For Ba2Ag2BiP (P-6m2), I look for the biaxial strain in the (11-20) plane at which the strain normal to the plane comes to −0.5 %, within 0.1 %, using PBEsol in the unnamed code. The available runs cover -1.5, -0.75, +0.75 and +1.5 %, with nothing in between.

I start at −0.75 % and get 0.5 %.

The value so far is too high. Since a crystal that is stretched in a plane usually gets thinner across it, I move to +0.75 %, which gives −0.5 %.

This meets the target −0.5 % within the tolerance, so no further runs are needed.